### Search for the pressure that gives Zr2Hf2SeS7 (Cm) a target lattice parameter b

The question is at which pressure the lattice parameter b of Zr2Hf2SeS7 (Cm) reaches 7.265 Å, within 0.020 Å. Calculations with r2SCAN in VASP answer it. Only the settings 0, 2, 4 and 8 GPa are available for runs.

The first run is made at 0 GPa. It gives 7.453 Å. The current value is too high. It is known that pressure usually shortens the lattice parameters. The next setting is chosen on that basis. The run uses 4 GPa. It gives 7.260 Å. The condition is fulfilled. No further runs are needed.